Here 13 crystals of space group Fddd are searched for a formation energy of -0.653 eV/atom, within 0.020 eV/atom. PBEsol runs in GPAW take them one after another. Earlier calculations give the volume per atom of each candidate:

| candidate | volume per atom (Å³) |
|---|---|
| Mg2Nb | 21.2 |
| K2VAgS4 | 25.0 |
| HfSi2 | 15.8 |
| VSi2 | 12.6 |
| K2Pd3Se4 | 24.7 |
| Cs2Pd3Se4 | 28.2 |
| ZrGe2 | 17.6 |
| HfGe2 | 17.3 |
| Al2Co | 13.6 |
| Rb2Pd3Se4 | 26.3 |
| Ga2Ru | 14.0 |
| Na2Pd3Se4 | 21.9 |
| Cs2NaTaS4 | 34.6 |

Earlier results for crystals of space group Fddd show that a larger volume per atom mostly goes with a lower formation energy. This guides the choice. The first candidate is Al2Co. Its formation energy comes out as -0.439 eV/atom. The last result is above the target, so the search moves to a larger volume per atom. ZrGe2, with 17.6 Å³, gives -0.653 eV/atom. That matches -0.653 eV/atom within the tolerance, so this is the crystal.